# Finding the strain along [010] under uniaxial stress that gives Ga2BiSbTe6 (Pm) a target volume per atom

I look for the strain along [010] under uniaxial stress at which the volume per atom of Ga2BiSbTe6 (Pm) comes to 29.21 Å³, within 0.01 Å³, using PBE+D3(BJ) in VASP. My calculations cover -2.25, -1.5, -0.75 and 0 % and nothing else.

My first run is at 0 % and yields 29.28 Å³. The last result was too high. Since stretching a crystal usually gives it more volume, the target lies toward -1.5 %, and that run gave 29.13 Å³. A linear estimate gives about -0.70 %. The nearest setting to that is -0.75 %, where the result is 29.21 Å³. That is close enough to the target of 29.21 Å³, and the search ends here.

The table below lists all runs described above, in the order I made them.

```
strain (%),volume per atom (Å³)
0,29.28
-1.5,29.13
-0.75,29.21
```